Target: a minimum direct gap of 2.09 eV within 0.10 eV, among 13 crystals of space group Cc. Each candidate is calculated in turn with HSE06@PBE in GPAW. Before these calculations, all structures were relaxed with PBE.

Candidates and their known mean atomic mass:

```
candidate  mean atomic mass (u)
In2S3                      65.2
BiSbTe3                   142.7
BaLiB3S6                   33.6
AgHgAsS3                   79.9
Au2PbS3                   116.2
BiSbS3                     85.4
Al2S3                      30.0
Ga2Te3                    104.4
InHgAsS3                   81.1
Al2GaP3                    36.1
SiO2                       20.0
Li2GeS3                    30.4
BiPO5                      45.7
```

In earlier results for crystals of space group Cc, mean atomic masses and minimum direct gaps mostly move in opposite directions: a higher mean atomic mass usually means a smaller minimum direct gap. This guides the choice.

The first candidate, Au2PbS3, gives 0.86 eV. Since the result falls short, the next pick has a lower mean atomic mass: BiSbS3 at 85.4 u, yielding 2.26 eV. The value is above the target, so the next candidate has a higher mean atomic mass. This is Ga2Te3 (104.4 u), which gives 1.37 eV. The results and the search rule point to a mean atomic mass between 85.4 u and 104.4 u. No untried candidate falls inside that range, so the search stops here. The closest was BiSbS3, at 2.26 eV.